The task is to identify which of 11 crystals that contain arsenic reaches a band gap of 2.016 eV within 0.050 eV. Calculations with HSE06 in VASP treat one candidate at a time. All calculations start from structures relaxed beforehand with LDA.

The following table gives the known mean atomic mass of every candidate.

```
candidate,structure,mean atomic mass (u)
Al3GaAsP3,R3m,40
FeAs2,Pnnm,69
Al3In3As5P,P3m1,69
Sn3As4,P-43m,94
Zn2AsBr,R3m,71
Al3As2P,I-4m2,44
Ga4AsP3,Amm2,56
Al4AsP3,P-43m,34
AlGaIn4As6,P3m1,84
Al2AsP,P3m1,40
GaAs,zinc blende,72
```

Within crystals that contain arsenic, earlier results link a higher mean atomic mass to a smaller value of band gap in most cases. The candidates are chosen accordingly.

The calculation for GaAs, taken first, yields 1.622 eV.

To raise the value, the next candidate is Ga4AsP3, with a lower mean atomic mass of 56 u. Its result is 1.985 eV.

The crystal therefore meets the requirement, and no further candidate is examined.